**On the pressure required for a given mean nearest-neighbour distance of Co2Ni2RuSi10 (R3m)**

This problem asks for the pressure that brings the mean nearest-neighbour distance of Co2Ni2RuSi10 (R3m) to 2.2591 Å, within 0.0020 Å. Each run is an MS-B86bl calculation in VASP 6.6.1. Runs are possible at 0, 3, 6 and 12 GPa, and at no intermediate or other setting.

Starting at 0 GPa, the calculation gives 2.3040 Å. The current value is too high. It is known that pressure usually brings the atoms closer together, so the search continues with 3 GPa, which yields 2.2918 Å.

The straight line through the two most recent results meets the target at roughly 11.0 GPa. At 12 GPa, the nearest setting available, the result is 2.2600 Å. At 12 GPa, the value of 2.2600 Å meets the target of 2.2591 Å, and the search is complete after three runs.